Screening crystals that contain sulfur for a target band gap

Calculations with HSE06@PBE in GPAW were run on one candidate at a time to find which of 9 crystals that contain sulfur had a band gap of 3.837 eV, within 0.050 eV. All structures used here had been relaxed beforehand with PBE+D3(BJ).

Each candidate is listed below with its mean atomic mass, which was known before the search.

| candidate | mean atomic mass (u) |
|---|---|
| Al2SeS (P-3m1) | 41.2 |
| BiSbS3 (P2_1/m) | 85.4 |
| In4SeS3 (P3m1) | 79.3 |
| Bi2Sb2Te3S3 (C2/m) | 114.0 |
| W2TeS3 (Pmc2_1) | 98.6 |
| In2Se2S (Cm) | 83.9 |
| Mo3SnSe3S5 (P3m1) | 67.0 |
| SiS2 (I-42d) | 30.7 |
| BiSbTeSeS (P2/m) | 113.9 |

Earlier results for crystals that contain sulfur showed that those with a higher mean atomic mass mostly had a smaller band gap. This guided the choice of candidates. The first calculation, for Mo3SnSe3S5, gave 0.610 eV. Being too low, the value called for a crystal with a lower mean atomic mass. SiS2, at 30.7 u, was chosen and gave 3.834 eV. With a result within the tolerance around the target of 3.837 eV, this crystal was taken as the match after two runs.